For Ge (diamond), the aim was to find the thickness of a hydrogen-capped film with (001) faces at which the minimum direct gap came to 1.865 eV, to within 0.050 eV. This was done by calculations with r2SCAN, using the unnamed plane-wave code. Only the settings 4.3, 5.7, 7.1 and 8.5 Å were open to calculation.

The search began at 8.5 Å, where the value came out at 1.614 eV. The opening run sat at the limit of the available settings and fell short of the target. With every remaining setting lying on one side, 7.1 Å followed and gave 1.900 eV. This lay within the tolerance of the target, and the search ended there after two runs.